## AlN (wurtzite): solving for the share of Al replaced by B at a wanted volume per atom

Calculations with MACE-MPA-0+D3(BJ) in MACE were used to find the share of Al replaced by B at which the volume per atom of AlN (wurtzite) is 5.8 Å³, within 0.2 Å³. Only 0, 33.3, 66.7, 83.3 and 100 % can be run, and nothing in between.

A first run at 33.3 % yields 8.6 Å³. The value is above target. To find the direction, a second run at 83.3 % gives 6.4 Å³. From a linear estimate the target lies at about 97 %, so next is 100 %, the closest available. It gives 5.8 Å³. That is within the tolerance of the target, so the search stops here after three runs.

The table below lists every run from this procedure in the order it was carried out.

| share replaced (%) | volume per atom (Å³) |
|---|---|
| 33.3 | 8.6 |
| 83.3 | 6.4 |
| 100 | 5.8 |